The question is at which biaxial strain in the (001) plane the density of BaTi2PbO6 (Pm) reaches 7.173 g/cm³, within 0.007 g/cm³. Calculations with PBEsol in VASP answer it. No runs can be made at settings other than -1.5, -1, -0.5 and 0 %.

The first setting is 0 %. It yields 7.078 g/cm³.

The last result was too low. It follows from physics that stretching a crystal usually lowers its density. The search accordingly proceeds to −1 %. The run gives 7.173 g/cm³.

This value is within the tolerance around the target of 7.173 g/cm³. The search is complete after two runs.